Selecting one of the crystals that contain mercury by its elastic constant C33

The problem is to find which of 10 crystals that contain mercury has an elastic constant C33 of 79.7 GPa, within 3.0 GPa. The elastic constant C33 is calculated with PET-OMat-S in UPET, for one candidate at a time. Earlier work has established the mean nearest-neighbour distance of all candidates. The values are as follows.

\begin{tabular}{lrr}
\hline
candidate & structure & mean nearest-neighbour distance (Å) \\
\hline
MgHgS2 & P3m1 & 2.505 \\
Zn2HgTe3 & P3m1 & 2.708 \\
HgAsSe2 & R-3m & 2.826 \\
Be3HgSe2S2 & R3m & 2.206 \\
Be2HgTe2S & P3m1 & 2.363 \\
HgSe & P3\_221 & 2.534 \\
MgHg3Te2Se2 & P3m1 & 2.758 \\
In2HgS4 & I-4 & 2.517 \\
Zn3HgSeS3 & P3m1 & 2.405 \\
ZnHgSe2 & P3m1 & 2.547 \\
\hline
\end{tabular}

For crystals that contain mercury, earlier results indicate that the elastic constant C33 is mostly lower where the mean nearest-neighbour distance is larger. The choice of candidate is guided accordingly.

Starting with Be3HgSe2S2, we obtain 170.0 GPa.

The result exceeds the target. We therefore turn to Zn2HgTe3, whose mean nearest-neighbour distance is larger at 2.708 Å, and obtain 74.3 GPa.

Since the value is too low, the next candidate should have a smaller mean nearest-neighbour distance. We choose ZnHgSe2 (2.547 Å), which gives 90.4 GPa.

The closest result of the search was 74.3 GPa, obtained for Zn2HgTe3. It does not complete the exercise, however. The rule applied throughout, combined with the results so far, confines the wanted mean nearest-neighbour distance to the interval from 2.547 Å to 2.708 Å, and no untried candidate has a value there. After three runs, the search is ended without a crystal being found.